The strain along [0001] under uniaxial stress at which the band gap of LuF3 (P-3c1) reaches 8.043 eV, within 0.005 eV, was sought by calculations at the PBE level with FLEUR. The calculations were based on structures relaxed in advance with PBEsol. Calculations can be performed only at the following settings: 0, +1.2, +2.4 and +3.6 %.

The search was started at 0 %. The result was 8.153 eV.

A value above the target was obtained in the first run, which used a setting at one end of the range. The search is therefore continued on the one remaining side, with +1.2 %. The result is 8.123 eV.

A linear estimate from the two most recent runs gives about +4.4 %. Since +3.6 % is the nearest available setting, it was used. The result was 8.045 eV.

The target of 8.043 eV is thus met within the tolerance, and the search is ended after three runs.

In the table below, each run described above is given in the order of execution.

| strain (%) | band gap (eV) |
|---|---|
| 0 | 8.153 |
| 1.2 | 8.123 |
| 3.6 | 8.045 |